Finding the biaxial strain in the (0001) plane that gives MgPb2SeS2 (P-3m1) a target volume per atom

We search for the biaxial strain in the (0001) plane that sets the volume per atom of MgPb2SeS2 (P-3m1) to 24.22 Å³ within 0.04 Å³. Each run uses PBEsol in GPAW 26.7.0. Calculations are available only at 0, +1, +2 and +3 %.

At +3 %, the first calculation yields 24.42 Å³.
The current result is too high. It is known that stretching a crystal usually gives it more volume. This points to +2 %, which yields 24.20 Å³.
The target, 24.22 Å³, is thus met within the tolerance. In total the search took two runs.